# Finding the pressure that gives H4CSN2 (P2_1/c) the wanted effective hole mass

This entry tracks the search for the pressure that brings the effective hole mass of H4CSN2 (P2_1/c) to 1.4 mₑ, within 0.1 mₑ, using HSE06+D3 calculations in VASP. We only have calculations at 0, 2, 4 and 8 GPa, so those are the settings to choose from.

The search begins at 0 GPa, with a result of 2.9 mₑ. An extreme setting was tried first. The value there is too high. Only one direction is left open. Setting 2 GPa is run next. It yields 2.2 mₑ. From the last two runs, a linear estimate gives roughly 4.3 GPa. The next run is at 4 GPa, the nearest available, and gives 1.8 mₑ. Still short of the target, though moving the right way. Going on to 8 GPa gives 1.4 mₑ. This lands within the tolerance around the target of 1.4 mₑ, so no further runs are needed.